This search runs through 14 crystals of space group R3m, one LDA calculation in GPAW 26.7.0 at a time, until a minimum optical phonon frequency of 173 cm⁻¹, within 10 cm⁻¹, turns up.

We already know the mean atomic mass for all candidates. Here are the values.

| candidate | mean atomic mass (u) |
|---|---|
| ZnCdTe2 | 108.2 |
| B2PN | 16.7 |
| CrAgTeSe | 91.6 |
| GaAlAs2 | 61.6 |
| BN | 12.4 |
| GeS | 52.3 |
| AlGaSbAs | 73.3 |
| ZnCdTeSe | 96.1 |
| GaInSeS | 73.9 |
| SiGe3 | 61.5 |
| GeSe | 75.8 |
| ZnSiN2 | 30.4 |
| GeTe | 100.1 |
| PtPbTeSe | 152.2 |

Earlier data on crystals of space group R3m suggest that the mean atomic mass and the minimum optical phonon frequency move apart: a higher mean atomic mass mostly comes with a lower minimum optical phonon frequency. The choice of candidates follows this.

For AlGaSbAs, the first candidate, the calculation returns 54 cm⁻¹. The result falls short. The next candidate, GeS, has a lower mean atomic mass of 52.3 u and yields 87 cm⁻¹. Since the value lies below the target, we choose ZnSiN2 for its lower mean atomic mass, 30.4 u. Its result is 169 cm⁻¹. This crystal fits the target, and the search finishes after three runs.